**Searching over share of O replaced by F for a target lattice parameter c in Mg4TiSiO8 (P3m1)**

At which share of O replaced by F does the lattice parameter c of Mg4TiSiO8 (P3m1) come to 5.0045 Å, within 0.0060 Å? I answered this with MACE-MPA-0 calculations in MACE 0.3.16. Runs can be done at 0, 4.17, 6.25 and 12.5 % and at no other setting.

The search began at 6.25 %, with a result of 5.0233 Å.

The value is too high, and one run alone does not show the direction. A second run at 4.17 % gave 5.0062 Å. Since this lies within the tolerance, no further runs were needed. The search took two runs in total.